# KYS2 (R-3m): the pressure needed for a target density

For KYS2 (R-3m), the pressure is sought that brings the density to 3.20 g/cm³, within 0.02 g/cm³, using PBEsol calculations in GPAW 26.7.0. The accessible settings are limited to 0, 2, 4 and 6 GPa.

Run one, at 6 GPa: 3.54 g/cm³.
The current value is too high, and pressure raises the density. This points to 2 GPa as the next setting. It gives 3.33 g/cm³.
By a linear estimate the target lies at about −0.5 GPa. The run at 0 GPa, the nearest setting, gives 3.20 g/cm³.
This matches the target within the tolerance. The search ends here, after three runs.